## Pressure and the lattice parameter a of ScN (rock salt)

This search looked for the pressure that brought the lattice parameter a of ScN (rock salt) to 4.4828 Å, within 0.0020 Å, using r2SCAN calculations in VASP. No runs were possible at settings other than 0, 2, 4 and 6 GPa.

The search began at 0 GPa, which gave 4.5099 Å.

At this point the result was too high. It is known that pressure usually shortens the lattice parameters, so the search moved to 4 GPa. This gave 4.4827 Å. The result matched the target of 4.4828 Å within the tolerance, and no further runs were made.